Screening films with (010) faces by minimum direct gap

Target: a minimum direct gap of 1.4 eV, within 0.1 eV, among 15 films with (010) faces. Candidates were calculated one by one with PBE in Quantum ESPRESSO 7.5. The table gives the mean nearest-neighbour distance of each candidate, taken from earlier calculations.

```
candidate        crystal structure                    film  mean nearest-neighbour distance (Å)
HfGeO4(010)                   Cmmm                   6.7 Å                                 1.92
Y2O3(010)                     Pbcn                   5.8 Å                                 2.18
Sc3Al2N5(010)                 Immm                   6.6 Å                                 2.12
Zn5Te2SeS2(010)               Imm2                   8.2 Å                                 2.43
TiGeO4(010)                   Cmmm                  16.3 Å                                 1.90
Cd5Te3Se2(010)                  Cm                   6.9 Å                                 2.70
Y2ScNbO7(010)                   Cm                   4.8 Å                                 1.95
LiBC5(010)                    Amm2                   7.6 Å                                 1.50
ZrTiPb2O6(010)                Amm2                  12.0 Å                                 2.03
TiO2(010)                     Pnma                   3.8 Å                                 1.82
AlInO3(010)                     Cc                   9.2 Å                                 1.81
Sn3Te2(010)                 P2_1/m                   6.0 Å                                 2.94
AlIn3P4(010)                    Cm                   4.1 Å                                 2.42
In4SbAsP2(010)                  Cm                  10.9 Å                                 2.61
Al2InP3(010)                     –  12 Å, P at the surface                                 2.39
```

For films with (010) faces, earlier results show that a larger mean nearest-neighbour distance mostly goes with a smaller minimum direct gap. The choice of candidate follows this. First up is Y2O3(010): its minimum direct gap comes out at 2.8 eV. The result is above the target, so we moved to Cd5Te3Se2(010), whose mean nearest-neighbour distance is larger at 2.70 Å. It gives 1.4 eV. This is the crystal sought, so the search ends here.